# Target band gap of Al3GaSb2As2 (Pm): search over strain along [010] under uniaxial stress

For Al3GaSb2As2 (Pm), the strain along [010] under uniaxial stress is to be found at which the band gap equals 1.013 eV to within 0.004 eV. The question is answered by calculations with HSE06@PBE, using GPAW 26.7.0. Prior to these calculations, all structures were relaxed with r2SCAN. No settings other than -1, 0, +1 and +2 % were considered in the calculations.

At 0 %, the first run yields 0.999 eV. The result lies below the target. To find the direction, a second run is performed at +2 %, which yields 0.911 eV. The search is turned to the other side, to -1 %, because the last step went the wrong way. The result is 1.010 eV. This value lies within the tolerance, so the search was concluded after three runs.